**Locating the pressure at which SrCaSn2O6 (Fm-3m) attains a given volume per atom**

For SrCaSn2O6 (Fm-3m), the pressure is sought at which the volume per atom equals 13.00 Å³ to within 0.03 Å³. The calculations employ rigid-ion Morse and were run in LAMMPS. Only the settings 0, 2.5, 5 and 7.5 GPa are open to calculation in the present work.

The initial run was made at 0 GPa and produced 13.21 Å³. Because pressure lowers the volume per atom, a value that is too high indicates which side of the range to pursue. The run at 5 GPa was chosen on that basis and yields 12.82 Å³. A linear estimate from the last two results places the target at about 2.7 GPa. The run was made at 2.5 GPa, the closest setting available, and yielded 13.01 Å³. This lies within the tolerance of the target, and the search is concluded after three runs.

The following table records each of these runs in the sequence in which it was performed.

| pressure (GPa) | volume per atom (Å³) |
|---|---|
| 0 | 13.21 |
| 5 | 12.82 |
| 2.5 | 13.01 |